The strain along [100] under uniaxial stress at which HgBr (I4/mmm) reaches a target transverse strain

The question was at which strain along [100] under uniaxial stress the transverse strain of HgBr (I4/mmm) comes to -0.7 %, within 0.1 %. We answered it with rev-vdW-DF2 calculations in VASP. The accessible settings are restricted to -1.6, -0.8, +0.8 and +1.6 %.

A first calculation at +0.8 % yielded -0.4 %.

So far the result is too high. It is known that a crystal that is stretched in one direction usually shrinks across it. The search therefore moves to +1.6 %. There the value is -0.7 %.

This meets the tolerance. In total, the search required two runs.